Our task is to find the share of In replaced by Ga that brings the lattice parameter a of InP (zinc blende) to 5.442 Å, within 0.020 Å. Each trial is a calculation with PBEsol, run in the unnamed code. Not every setting can be computed. The runs are limited to 0, 25, 50, 75 and 100 %.

A first calculation at 50 % gives 5.658 Å. The result is too high, but one point alone does not show the direction. A second run at 0 % gives 5.878 Å.

The last two runs define a straight line. It meets the target at about 99 %, so we take the nearest setting, 100 %. The result is 5.439 Å. The result lies within the tolerance, so no further runs are needed.